### Finding the strain along [0001] under uniaxial stress that gives CsGa7 (R-3m) the right density

At what strain along [0001] under uniaxial stress does CsGa7 (R-3m) arrive at a density of 5.92 g/cm³, give or take 0.01 g/cm³? The search below answers this with LDA calculations in CP2K. Runs are available at -1, 0, +1 and +2 % and at no other settings.

To begin with, a run at 0 % gives 5.88 g/cm³. So far the result is too low. Physics offers a guide here: stretching a crystal usually lowers its density. Following that hint, the next run uses -1 % and yields 5.92 g/cm³. With that, the target of 5.92 g/cm³ is met within the tolerance, and two runs turned out to be enough.